Using ABINIT with G0W0@PBE, we search for the biaxial strain in the (001) plane at which the band gap of NaCl (rock salt) equals 7.906 eV, allowing 0.010 eV. All structures had been relaxed with PBE before these calculations. Runs can be performed at -2.4, -1.2, 0, +1.2 and +2.4 %, but not at any intermediate setting.

The first calculation, at 0 %, yields 7.977 eV. The value is above the target. A second run at -2.4 % is needed to find the direction, and gives 8.072 eV. We reverse direction and run at +1.2 %, obtaining 7.906 eV. This lies within the tolerance, which completes the search.